**Screening of crystals that contain selenium for a target band gap**

Among 9 crystals that contain selenium, we seek a crystal whose band gap equals 1.50 eV to within 0.02 eV. Candidates are calculated one after the other with GLLB-SC, using GPAW. The geometries on which these values rest were obtained by relaxation with r2SCAN+D3(BJ). The mean atomic mass of each candidate is already known and is listed in the following table.

| candidate | mean atomic mass (u) |
|---|---|
| HfPtSe2S2 (P3m1) | 99.3 |
| WMoSe4 (Cm) | 99.3 |
| Al2Ga6Te3Se3S2 (Pm) | 72.3 |
| GaIn5Se4S2 (Cm) | 85.3 |
| Zr3Se2S4 (P-1) | 62.2 |
| InSe (P-6m2) | 96.9 |
| MoSe2 (P6_3/mmc) | 84.6 |
| HfPtSe2S2 (Pm) | 99.3 |
| Ga8Te3Se5 (P3m1) | 83.5 |

Among crystals that contain selenium, a higher mean atomic mass has mostly gone with a smaller band gap in earlier results, and the choice is made accordingly. The first calculation, for InSe, yields a band gap of 1.01 eV. Since the value is too low, the search moves to a lower mean atomic mass and takes Al2Ga6Te3Se3S2 (72.3 u), which yields 1.68 eV. This is too high, so a crystal with a higher mean atomic mass is taken next: Ga8Te3Se5, with a mean atomic mass of 83.5 u. It gives 1.03 eV. No match was found. The mean atomic mass of the wanted crystal should fall between 72.3 u and 83.5 u, judging by the results so far and the guiding rule, and no candidate left untried lies in that interval. Among the crystals computed in three runs, Al2Ga6Te3Se3S2 came closest, with 1.68 eV.